Our task is to find the share of Si replaced by Ge that brings the lattice parameter a of ZrHfSi2O8 (I-4m2) to 6.668 Å, within 0.004 Å. Each trial is a calculation with PBEsol, run in VASP. Not every setting can be computed. The runs are limited to 0, 25, 50, 75 and 100 %.

At 25 %, the starting point, the value comes out as 6.614 Å. That is too low. One run does not show which way to go, so a second run follows at 75 %. It gives 6.657 Å. The direction was right and the step too short. A run further on, at 100 %, gives 6.677 Å. No setting gives a result within the tolerance. The target, 6.668 Å, lies between the results for the neighbours 75 % and 100 %. The closer of these is 100 %, at 6.677 Å. If we interpolate linearly, the target would be reached at about 89 %.